I wanted the strain along [100] under uniaxial stress at which Ta2NbVC4 (Pmm2) has a density of 10.857 g/cm³, to within 0.006 g/cm³. To find it, I ran r2SCAN+rVV10 in VASP. Runs are possible at -2.25, -1.5, -0.75 and 0 % and at no other settings.

The first run, at -0.75 %, gives 10.811 g/cm³. The result so far is too low. Since stretching a crystal usually lowers its density, I moved to -1.5 %, which gives 10.853 g/cm³. The target of 10.857 g/cm³ is met within the tolerance, and the search stops.